### Determination of the thickness of a film with (11-20) faces that yields a prescribed mean nearest-neighbour distance in ZrHf (WC type)

At which thickness of a film with (11-20) faces does the mean nearest-neighbour distance of ZrHf (WC type) come to 2.972 Å, within 0.003 Å? This is determined below with r2SCAN in the unnamed plane-wave code. The settings considered here are restricted to 4.8, 6.3, 7.9 and 9.5 Å.

At 9.5 Å, a value of 3.040 Å is obtained. The first calculation used the setting at one end of the range and gave a value above the target. The search was accordingly restricted to the remaining side, where 6.3 Å yielded 3.015 Å.

The change was in the correct direction but insufficient. A run further on, at 4.8 Å, yields 2.971 Å. The result is therefore sufficiently close to the target of 2.972 Å, and no further runs were needed.